The lattice parameter c of Cs2Ge2I3Br3 (Pmmm) depends on the pressure. Which pressure gives 11.9757 Å, within 0.0200 Å? MACE-MPA-0 calculations in MACE are used to find out. Runs are available only at 0, 0.5, 1 and 1.5 GPa.

The first run is at 1.5 GPa. It gives 11.7701 Å. The value is too low, and pressure usually shortens the lattice parameters. So 1 GPa comes next. It gives 11.8544 Å. The last two runs, joined by a straight line, point to about 0.28 GPa. The closest available setting is 0.5 GPa, which gives 11.9415 Å. The value moved the right way, not far enough. Going on to 0 GPa gives 12.0343 Å. No available setting hits 11.9757 Å. Between 0 GPa and 0.5 GPa the result crosses the target, but both ends fall outside the tolerance. Nearest: 0.5 GPa, 11.9415 Å. Straight-line estimate: about 0.32 GPa.